## Matching a set minimum direct gap within crystals that contain antimony

Question: which of 8 crystals that contain antimony has a minimum direct gap of 1.166 eV, within 0.030 eV? We calculate the minimum direct gap with PBEsol in FLEUR MaX-R8.1, one candidate at a time. Structure relaxation was done separately, with PBE+D3(BJ).

Each candidate with its mean atomic mass, which we already have:

```json
[
  {"candidate": "BiSbS3", "structure": "C2/m", "mean atomic mass (u)": 85.4},
  {"candidate": "BiSbTe2S", "structure": "R3m", "mean atomic mass (u)": 123.6},
  {"candidate": "BiSb3Te2Se4", "structure": "Pm", "mean atomic mass (u)": 114.5},
  {"candidate": "BiSbS3", "structure": "R3m", "mean atomic mass (u)": 85.4},
  {"candidate": "InSbTeSe2", "structure": "R3m", "mean atomic mass (u)": 104.4},
  {"candidate": "InSbS3", "structure": "C2/m", "mean atomic mass (u)": 66.6},
  {"candidate": "ScSbTeSe2", "structure": "R3m", "mean atomic mass (u)": 90.5},
  {"candidate": "SbAsTe2S", "structure": "R3m", "mean atomic mass (u)": 96.8}
]
```

Earlier results on crystals that contain antimony link the two properties. Where the mean atomic mass is higher, the minimum direct gap is mostly smaller, and this guides which candidate to try.

InSbTeSe2 first. Its minimum direct gap is 0.925 eV. Too low. So next a crystal with a lower mean atomic mass: ScSbTeSe2, whose mean atomic mass is 90.5 u. It gives 0.610 eV. The rule of thumb fails for ScSbTeSe2: its result moves away from the target. The mean atomic mass is not the whole story, and we keep going. Since that is too low, we pick a crystal with a lower mean atomic mass, namely InSbS3 at 66.6 u. It gives 1.167 eV. That fits, so the search stops with this crystal after three runs.